This search determines the pressure that brings the mean nearest-neighbour distance of ZrGeO4 (Cmmm) to 1.9167 Å (tolerance 0.0007 Å). Each run is a rigid-ion Morse calculation in LAMMPS 22 Jul 2025. Runs are available only at 0, 1.5, 3, 4.5 and 6 GPa.

The first run, at 6 GPa, gives 1.9062 Å.

The last result is too low. Given that pressure usually brings the atoms closer together, the search continues with 4.5 GPa. The result there is 1.9095 Å.

A linear estimate from the last two runs puts the target near 1.2 GPa. The closest setting available is 1.5 GPa, and it yields 1.9164 Å.

This meets the target of 1.9167 Å within the allowed deviation. No further runs are needed.